At what strain along [0001] under uniaxial stress does the volume per atom of Ta2NbN3 (P-62m) reach 11.71 Å³, within 0.01 Å³? We answer this with SevenNet-l3i5 calculations in SevenNet. Calculations can only be run at the following settings: 0, +1, +2 and +3 %.

We started at +3 %, which gives 11.88 Å³. At this stage the value is too high. Given that stretching a crystal usually gives it more volume, the next setting is +2 %, at 11.82 Å³.

Drawing a straight line through the last two results suggests about +0.2 %. The nearest setting we can use is 0 %, giving 11.70 Å³. That meets the tolerance, and the search finishes after three runs.